### Which of the point defects in crystals that contain oxygen reaches a chosen change in volume per atom

We look among 11 point defects in crystals that contain oxygen for one whose change in volume per atom equals 3.2 % to within 0.4 %. Each candidate in turn receives a B3LYP calculation in the unnamed plane-wave code.

The table below lists the distance to the site's neighbours for every candidate, taken from earlier calculations.

```
candidate  crystal structure                      defect  mean distance to neighbours (Å)
SnO2                    Pa-3  Ge-doped, cell of 48 atoms                           1.9663
Al4Bi2O9                Pbam   S-doped, cell of 30 atoms                           2.3160
MgGeO3                   R-3  Au-doped, cell of 40 atoms                           2.2901
Ca3SiO                  Imma                       25% S                           2.6841
SrSc2O4                 Cmcm  Lu-doped, cell of 42 atoms                           2.2408
GaInO3              P6_3/mmc                    7.14% Al                           1.8873
SrTiO3                I4/mcm  Se-doped, cell of 40 atoms                           2.3690
Sr2GeO4                 Ama2   Y-doped, cell of 28 atoms                           2.2290
Ca3SnO                 Pm-3m  Ge-doped, cell of 40 atoms                           3.3946
TiO2                    Pnma  Hf-doped, cell of 24 atoms                           2.0780
In2Ge2O7               Fd-3m  Si-doped, cell of 44 atoms                           1.8071
```

For point defects in crystals that contain oxygen, previous results indicate that distance to the site's neighbours and change in volume per atom mostly rise together, so that a larger distance to the site's neighbours points to a larger change in volume per atom. This serves as a guide in the search.

The first candidate is S-doped Al4Bi2O9, and its change in volume per atom comes out as 4.5 %.

This result is too high, so we turn to a crystal with a smaller distance to the site's neighbours: Hf-doped TiO2, whose distance to the site's neighbours is 2.0780 Å. It gives 3.3 %.

This crystal matches the target 3.2 % and ends the search after two runs.